## Choosing the pressure for a set elastic constant C13 in Zr (hcp)

At which pressure does the elastic constant C13 of Zr (hcp) reach 82.5 GPa, within 0.7 GPa? Calculations with PBEsol in Quantum ESPRESSO answer this. Runs are possible only at 0, 1.5, 3 and 4.5 GPa.

The first run, at 0 GPa, gives 72.5 GPa. At the extreme setting of the first run, the value is too low. This leaves settings on one side only. The search moves to 1.5 GPa. It gives 77.4 GPa. Joined by a straight line, the last two runs reach the target at about 3.1 GPa. So the next run is at 3 GPa, the nearest setting available. It gives 82.4 GPa. The result is close enough to the target. No further runs are needed.